Calculations with MACE 0.3.16 at the MACE-MPA-0 level were carried out candidate by candidate to find which of 10 films that contain selenium has a surface energy of 0.38 J/m² within 0.03 J/m².

From earlier calculations, the mean nearest-neighbour distance is available for all candidates. These values are listed below.

| candidate | crystal structure | film | mean nearest-neighbour distance (Å) |
|---|---|---|---|
| Zn2SeS(11-20) | R3m | 5.8 Å | 2.3420 |
| CuPSe(001) | Pnma | 8.0 Å | 2.2120 |
| Bi2SeO2(101) | I4/mmm | 11.1 Å | 2.3777 |
| Cd5TeSe4(100) | I-4m2 | 6.7 Å | 2.6605 |
| ZnCd2TeSe2(11-20) | P3m1 | 6.6 Å | 2.5750 |
| NaCrSe2(11-20) | R-3m | 7.3 Å | 2.5777 |
| Zn3CdHg2Se6(010) | Cm | 19.0 Å | 2.5253 |
| SnSe(110) | rock salt | 12.6 Å | 2.8152 |
| GeSb2Te2Se2(10-11) | R-3m | 7.1 Å | 2.6706 |
| Fe2GeSeS2(010) | Pc | 5.6 Å | 2.2145 |

Since earlier results for films that contain selenium show that a larger mean nearest-neighbour distance mostly goes with a lower surface energy, the candidates are chosen with this in mind. A first calculation for GeSb2Te2Se2(10-11) gives 0.11 J/m². Being too low, this led us to a candidate with a smaller mean nearest-neighbour distance, namely Bi2SeO2(101) (2.3777 Å), for which the calculation gives 0.37 J/m². This crystal is therefore the one that was looked for, and the search ends after two runs.